# The density of Co2Ge (P6_3/mmc) as a function of the pressure

Which pressure brings the density of Co2Ge (P6_3/mmc) to 9.627 g/cm³, within 0.040 g/cm³, was established by successive r2SCAN calculations with VASP. Calculations are available only at 0, 5, 10 and 20 GPa, so the search is confined to these settings.

At 0 GPa, the initial run yields 9.441 g/cm³. It is known that pressure raises the density. As the result so far was too low, the search continued with 10 GPa, yielding 9.827 g/cm³.

A linear estimate based on the two most recent runs places the target near 4.8 GPa, so the next calculation is made at 5 GPa, the closest available setting. It yields 9.641 g/cm³. This is close enough to the target of 9.627 g/cm³, and the search ended after three runs.